## Search among crystals that contain gallium for a target effective hole mass

Runs with r2SCAN in VASP 6.6.1 are used to find a crystal with an effective hole mass of 0.93 mₑ, within 0.03 mₑ. There are 10 crystals that contain gallium to choose from, and they are calculated one at a time. The following table gives the band gap of each candidate. The values come from earlier calculations.

| candidate | band gap (eV) |
|---|---|
| AlGa2SbAs2 (Pm) | 0.597 |
| Al2GaN3 (I4/mmm) | 3.256 |
| GaInHgTe4 (I-4) | 0.836 |
| Al2Ga4As5P (P1) | 1.499 |
| Ga5As2P3 (R3m) | 1.476 |
| Ga3InS6 (P1) | 2.276 |
| Al6GaBP8 (P1) | 1.664 |
| YGaIn4N6 (P3) | 1.043 |
| GaIn3Te4 (I422) | 0.301 |
| AlGa2SbAs2 (Cm) | 0.995 |

The choice of candidates is guided by earlier results. For crystals that contain gallium, those with a larger band gap mostly have a larger effective hole mass.

The first candidate is GaIn3Te4. Its effective hole mass comes out as 0.35 mₑ. Too low a value calls for a larger band gap. The next candidate is Al2Ga4As5P, at 1.499 eV. The result is 0.23 mₑ. Al2Ga4As5P does not follow the rule of thumb. Its result lies further from the target. Clearly the band gap is not the whole story, and the search continues. A crystal with a larger band gap is needed because the last value is too low. The choice falls on Ga3InS6 (band gap 2.276 eV), which gives 0.94 mₑ. This value is close enough to the target. No further crystal is checked.